Using VASP with SCAN, we searched for the pressure that brought the band gap of TaSbO5 (Cmmm) to 0.5 eV, within a tolerance of 0.1 eV. Structural relaxation had been performed beforehand with PBE. Only the settings 0, 5, 10 and 20 GPa were available for the calculations.

The starting point was 5 GPa, with a result of 0.9 eV.

The value so far was too high, so a second calculation was performed at 10 GPa to determine the direction. This gave 1.2 eV.

A linear estimate based on the last two runs gave about -1.7 GPa, and the next calculation was made at the nearest setting, 0 GPa. It gave 0.5 eV.

The result was accordingly accepted as matching the target of 0.5 eV, and the search was stopped.